For ZnO (zinc blende), the strain along [001] under uniaxial stress is sought at which the uniaxial stress equals 1.03 GPa within a tolerance of 0.10 GPa. The calculations are done with PET-MAD-S 1.6+D3(BJ) in UPET. Calculations can be carried out only at the following settings: -2, -1, +1 and +2 %.

The search begins at +1 %, where the result is 0.47 GPa. With the value too low, the choice of the next setting follows from physics: more stretching needs more tensile stress. The run at +2 % gives 1.04 GPa. This result is acceptable within the tolerance, which ends the search. By interpolation between the runs, a value of exactly 1.03 GPa corresponds to about +1.98 %.